### Adjusting share of P replaced by Sb to reach a target density in AlP (zinc blende)

This search finds the share of P replaced by Sb that brings the density of AlP (zinc blende) to 3.0 g/cm³, with a tolerance of 0.1 g/cm³. All runs were done with PBE+D3(BJ) in CP2K. For this question, the choice is limited to 0, 25, 50, 75 and 100 %, since those are the only settings at which runs are possible.

We start at 75 %. This gives 3.9 g/cm³. Since the value is too high and one run says nothing about direction, we add a run at 50 %, which yields 3.5 g/cm³. Drawing a straight line through the last two results, the target falls at about 19 %. The nearest setting we can use is 25 %. It gives 3.0 g/cm³. This falls inside the tolerance, so no further runs are needed. In total the search took three runs.

Below is the complete list of runs, kept in the order in which they were done.

\begin{tabular}{lr}
\hline
share replaced (\%) & density (g/cm³) \\
\hline
75 & 3.9 \\
50 & 3.5 \\
25 & 3.0 \\
\hline
\end{tabular}